## Biaxial strain in the (001) plane as a control parameter for the band gap of Ca3SbAs (Pmm2)

For Ca3SbAs (Pmm2), the biaxial strain in the (001) plane required to bring the band gap to 0.88 eV, within 0.01 eV, was established by a series of RPBE calculations with GPAW 26.7.0. The structures used here were obtained from a preceding relaxation with PBE. The search is limited to the values -1, 0, +1 and +2 %, at which calculations can be performed.

A value of 0.83 eV resulted from the initial run at 0 %. The value was too low. To establish the direction of the change, a further run was carried out at +2 %, which gave 0.92 eV. A linear estimate based on the last two results places the target near +1.1 %. The closest available setting is +1 %, at which 0.88 eV was obtained. This is within the tolerance, and the search was therefore ended.